Which of 11 crystals that contain tantalum has a density of states near the Fermi level of 0.39 states/eV per atom, within 0.03 states/eV per atom? Candidates are calculated one by one with r2SCAN in VASP 6.6.1. Structures were relaxed beforehand with PBEsol. Mean atomic mass, already available, per candidate:

| candidate | structure | mean atomic mass (u) |
|---|---|---|
| TiTaGe2 | Pmmm | 94 |
| TaSi3C4 | Pm | 39 |
| Ta3Nb3Si2 | R32 | 110 |
| Ta3NbN4 | Imm2 | 86 |
| Ti3Ta2CuRh4 | P4mm | 98 |
| TaW | P2_1/m | 182 |
| Ti3Ta2CuRu4 | P4mm | 97 |
| TaIr6SiGe | P-6 | 159 |
| HfTa3Si4 | Pm | 104 |
| TaW3CN3 | P3m1 | 98 |
| TaTeO | Pmn2_1 | 108 |

Earlier results on crystals that contain tantalum show a trend: where mean atomic mass is higher, density of states near the Fermi level is mostly higher. Candidates are chosen with this in mind.

First candidate: TaTeO. Density of states near the Fermi level: 0.59 states/eV per atom. This is too high, so a crystal with a lower mean atomic mass comes next: Ta3NbN4, whose mean atomic mass is 86 u. It gives 0.03 states/eV per atom. The result is below target, so HfTa3Si4, with a higher mean atomic mass of 104 u, is next. It gives 0.45 states/eV per atom. Result too high. Next candidate Ti3Ta2CuRu4, mean atomic mass 97 u, lower than before. Result 0.40 states/eV per atom. This crystal meets the target within tolerance. The search stops here.